The task is to find the share of Hf replaced by Zr that brings the lattice parameter a of HfO2 (P4_2/nmc) to 3.592 Å, within 0.003 Å. Each run uses SevenNet-l3i5 in SevenNet. Runs are possible at 0, 25, 50, 75 and 100 % only.

The search begins at 100 %, which yields 3.645 Å. The first result, from a setting at the end of the range, lies above the target. The remaining settings all lie on one side, and the search picks 75 % from them. This run returns 3.632 Å. Continuing the same way, the search tries 25 %, which yields 3.605 Å. A straight line through the last two runs reaches the target at about 1 %. The nearest available setting is 0 %, and it gives 3.591 Å. This meets the target: 0 % gives 3.591 Å, after four runs.